Calculations in GPAW 26.7.0 with HSE06@PBE are used here. They should find the pressure at which CdCN2 (R-3m) reaches a minimum direct gap of 4.03 eV, within 0.05 eV. Each crystal structure was first relaxed with PBEsol, then used in these calculations. Each run must use one of the listed settings. These are 0, 5, 10 and 20 GPa.

Run one is at 0 GPa. It yields 3.60 eV. The first run used the setting at one end of the range. Its result was too low. Only settings on one side remain, so 5 GPa comes next. It gives 3.75 eV. Next comes a linear estimate. The last two runs point to about 14.3 GPa. At 10 GPa, the closest setting, the result is 3.89 eV. That step went the right way, but not far enough. So 20 GPa, further on, comes next. It gives 4.12 eV. Between 10 GPa and 20 GPa lies the target, 4.03 eV. These two settings are neighbours. Yet neither result is within the tolerance. The nearer one is 20 GPa, giving 4.12 eV. Drawing a straight line between them, the target is reached at about 16.1 GPa.